We look for the biaxial strain in the (100) plane that brings the volume per atom of PdPt3Si3Ge (Pm) to 15.42 Å³ (tolerance 0.05 Å³), calculating with PBEsol in Quantum ESPRESSO. Settings available for runs: -1.5, 0, +1.5 and +3 %. Intermediate values are not covered.

A first run at +3 % yields 15.58 Å³. So far the result is too high. It is known that stretching a crystal usually gives it more volume, so 0 % is the next setting to try. It gives 15.10 Å³. A straight line through the two latest runs hits the target near +2.0 %, so the next run is at +1.5 %. It gives 15.32 Å³. The closest result is 15.32 Å³ for +1.5 %, which is still outside the tolerance. Its neighbour setting gives a result on the other side of 15.42 Å³, so the target lies between +1.5 % and +3 %. A straight line through both results crosses the target at about +2.1 %.